### Biaxial strain in the (0001) plane required for a target in-plane stress in InGaZnO4 (R3m)

For InGaZnO4 (R3m), runs with PBEsol in VASP 6.6.1 were used to locate the biaxial strain in the (0001) plane that gives an in-plane stress of -5.22 GPa ± 0.80 GPa. Results exist for the settings -2.4, -1.2, +1.2 and +2.4 % only. Intermediate settings were not computed.

The search begins at +1.2 %, where the result is 3.00 GPa. As more stretching needs more tensile stress, and the value obtained so far was too high, the search continued with -1.2 %. The result was -3.47 GPa. On a straight line through the last two results, the target lies at approximately -1.8 %. At -2.4 %, the closest available setting, the value is -7.37 GPa. The search ends without a match. Settings -2.4 % and -1.2 % are neighbours, and their results bracket -5.22 GPa, yet both fall outside the tolerance. Linear interpolation places the target at roughly -1.7 %. The nearest result is that of -1.2 %, namely -3.47 GPa.

The table below summarises the runs described above, listed in the sequence in which they were made.

| strain (%) | in-plane stress (GPa) |
|---|---|
| 1.2 | 3.00 |
| -1.2 | -3.47 |
| -2.4 | -7.37 |